**Tuning the band gap of Na2Se (antifluorite) by biaxial strain in the (110) plane**

The band gap of Na2Se (antifluorite) is to reach 1.870 eV, within 0.008 eV, by a suitable choice of biaxial strain in the (110) plane. Calculations with PBEsol in VASP 6.6.1 find it. Runs are possible only at -1, 0, +1 and +2 %.

At +1 %, the first run gives 1.940 eV. The value is above the target, but one point gives no direction. A second run at −1 % gives 2.022 eV. By a straight line through the last two runs, the target lies at about +2.7 %. Running +2 %, the closest available, yields 1.871 eV. The result meets the target 1.870 eV within the tolerance, so no further run is needed.